# A screen of crystals of space group P3m1 that contain nitrogen by Young's modulus

Among 10 crystals of space group P3m1 that contain nitrogen, we seek one whose Young's modulus is 189.19 GPa within 7.00 GPa, calculating candidates one by one with PET-OMat-S+D3(BJ) in UPET 0.3.1. For each candidate, the formation energy is known from earlier calculations and appears in the following table.

| candidate | formation energy (eV/atom) |
|---|---|
| AlBN2 | −1.089 |
| MgGeN2 | −0.536 |
| Sc2Ga3InN6 | −0.743 |
| Al2GaP2N | −0.484 |
| YScAlN3 | −1.674 |
| YScInN3 | −1.285 |
| ZnCdNCl | −0.195 |
| Ga2InN3 | −0.359 |
| GaAlN2 | −1.080 |
| AlGa2In3N6 | −0.395 |

Among crystals of space group P3m1 that contain nitrogen, a higher formation energy mostly goes with a lower Young's modulus, according to earlier results. The search uses this trend to pick the next candidate.

1. First, YScAlN3 is calculated, giving a Young's modulus of 298.67 GPa.
2. A value that is too high calls for a higher formation energy, so AlBN2, whose formation energy is −1.089 eV/atom, is calculated next, giving 357.64 GPa.
3. With AlBN2, the result moved the wrong way, a sign that the formation energy does not determine everything. The search proceeds nonetheless. The next candidate, ZnCdNCl, has a higher formation energy of −0.195 eV/atom, chosen because the last result was too high. Its result is 22.48 GPa.
4. Joining the last two points by a straight line gives about −0.640 eV/atom as the formation energy for the target. Among those left, Sc2Ga3InN6 at −0.743 eV/atom is nearest, with a result of 296.87 GPa.
5. Following a straight line through the two latest results, the target lies at a formation energy near −0.528 eV/atom, so MgGeN2 (−0.536 eV/atom), the nearest remaining candidate, is tried and gives 185.07 GPa.

This crystal is the one sought, which ends the search after five runs.